Screening of crystals of four elements for a set effective electron mass

Which of 13 crystals of four elements has an effective electron mass of 1.08 mₑ, within 0.04 mₑ? The effective electron mass is calculated with PBEsol in the unnamed plane-wave code, one candidate at a time. Values of the band gap from earlier calculations are collected below for all candidates.

\begin{tabular}{lrr}
\hline
candidate & structure & band gap (eV) \\
\hline
BaMgSO & Cmcm & 2.409 \\
NaLiBi2O6 & R32 & 0.577 \\
LuYIn2O6 & Imm2 & 1.955 \\
SrSc2HfO6 & Pmc2\_1 & 3.821 \\
CaAlGaSe4 & I-4 & 2.313 \\
Ag2AsPN4 & I-4 & 1.155 \\
KHf2BiO6 & I-42m & 2.377 \\
SrZnSO & Cmcm & 2.309 \\
Li2Al3AgTe6 & P31m & 0.360 \\
ScAl2GaO6 & Cm & 3.827 \\
Ga3In4AsP6 & Cm & 0.733 \\
CdPb3Te2Se2 & R3m & 0.472 \\
RbKAs2F12 & P-1 & 5.341 \\
\hline
\end{tabular}

Guiding the choice here is a trend from earlier results for crystals of four elements, in which a larger band gap mostly comes with a larger effective electron mass.

For the first candidate, Ag2AsPN4, the result is 0.29 mₑ. Too low. Next comes SrSc2HfO6, whose band gap is larger at 3.821 eV, and it gives 1.32 mₑ. Too high. Next comes BaMgSO, whose band gap is smaller at 2.409 eV, and it gives 0.49 mₑ. Across three runs, the search did not find the wanted crystal. Going by the results and the guiding rule, its band gap ought to be between 2.409 eV and 3.821 eV. None of the untried candidates is in that range. The closest result came from SrSc2HfO6, at 1.32 mₑ.